The question is at which strain along [001] under uniaxial stress the uniaxial stress of Y2Ga8Co (P4/mmm) reaches -2.4 GPa, within 0.2 GPa. This is answered by calculations with PBE in the unnamed plane-wave code. Calculations can be carried out at -2, -1, +1 and +2 % only.

At +2 %, a value of 2.5 GPa is obtained. The value so far is too high. Since more stretching needs more tensile stress, the next run uses -1 %, which gives -1.2 GPa. The linear estimate based on the last two points is about -2.0 %. Since -2 % is the nearest setting that can be used, it was run next and yields -2.5 GPa. The result is close enough to the target of -2.4 GPa, and three runs were needed in total.

A summary of all runs, in the order of execution, is given here.

```
strain (%)  uniaxial stress (GPa)
2                             2.5
-1                           -1.2
-2                           -2.5
```